The search covers 15 crystals that contain copper, and ends when a candidate with a maximum zone-centre phonon frequency without LO shift of 230 cm⁻¹, within 40 cm⁻¹, is found. Each PBE+D3(BJ) calculation is done in VASP.

The mean nearest-neighbour distance of each candidate, known from earlier calculations, is listed below.

```
candidate           mean nearest-neighbour distance (Å)
MgCuO2 (P4/mmm)                                    2.00
CuS (P4/nmm)                                       2.29
Cu2O (Pn-3m)                                       1.85
CuSnO2 (P4mm)                                      2.03
KCuH2O2 (C2)                                       1.40
Cu3Au (Cu3Au type)                                 2.63
Ga2Cu (P4/mmm)                                     2.51
CuAuO4F2 (C2)                                      1.63
AlCuF4 (Cmmm)                                      1.88
CuCl2 (C2/m)                                       2.28
CuSnO2 (I4mm)                                      2.06
Al2Cu (I4/mmm)                                     2.61
CuAgBr2 (P-4m2)                                    2.65
AlCuO2 (P4/mmm)                                    1.96
LiCuBr2 (P-4m2)                                    2.48
```

Among crystals that contain copper, a larger mean nearest-neighbour distance has mostly gone with a lower maximum zone-centre phonon frequency without LO shift in earlier results. The search uses this to pick the next candidate.

Starting with CuSnO2 (P4mm), the result is 521 cm⁻¹. This is too high, so a crystal with a larger mean nearest-neighbour distance is tried next: CuSnO2 (I4mm), whose mean nearest-neighbour distance is 2.06 Å. It gives 493 cm⁻¹. The result exceeds the target, so a crystal with a larger mean nearest-neighbour distance is needed. CuCl2, with 2.28 Å, gives 293 cm⁻¹. The last two results, joined by a straight line, reach the target at a mean nearest-neighbour distance of approximately 2.35 Å. The next candidate is therefore CuS (2.29 Å), giving 306 cm⁻¹. For CuS the result moves away from the target, which shows that the mean nearest-neighbour distance does not decide everything. As the result is too high, the search moves to a larger mean nearest-neighbour distance, choosing LiCuBr2 (2.48 Å). This gives 341 cm⁻¹. The result for LiCuBr2 moved away from the target, against the rule of thumb, so the mean nearest-neighbour distance is not all that counts. As the result is too high, the search moves to a larger mean nearest-neighbour distance, choosing Ga2Cu (2.51 Å). This gives 248 cm⁻¹. That matches the target of 230 cm⁻¹, and the search stops after six runs.